Search over biaxial strain in the (110) plane for GaInCdSe4 (I-4). Goal: minimum direct gap = 1.472 eV within 0.020 eV. Runs: r2SCAN, GPAW 26.7.0. Runs are available only at -4.5, -3, -1.5 and 0 %.

The first calculation, at 0 %, gives 1.654 eV. Result of the first run is above the target. That run already sat at the limit of the range, so the search can only move one way. -1.5 % gives 1.613 eV. Continue further, to -3 %: 1.540 eV. Estimate by straight line: -4.4 %. Next run at -4.5 %: 1.430 eV. Result: no setting qualifies. Closest is -4.5 % with 1.430 eV. The target of 1.472 eV lies between the values for -4.5 % and -3 %, two neighbouring settings, and interpolating linearly between them places it at about -3.9 %.